# A search for a target mean nearest-neighbour distance of Ca2ClF3 (R3m) by adjusting the pressure

The aim is to find the pressure at which the mean nearest-neighbour distance of Ca2ClF3 (R3m) reaches 2.347 Å, within 0.003 Å. Calculations with PBE in Quantum ESPRESSO are used to answer this. The choice is limited to 0, 2, 4 and 6 GPa, because runs were possible only at these settings.

Starting at 0 GPa gives a value of 2.382 Å. Up to this point the value was too high. It is known that pressure usually brings the atoms closer together, so the search moved to 4 GPa and obtained 2.346 Å. The result lies close enough to 2.347 Å to count as a match, and the search stopped here.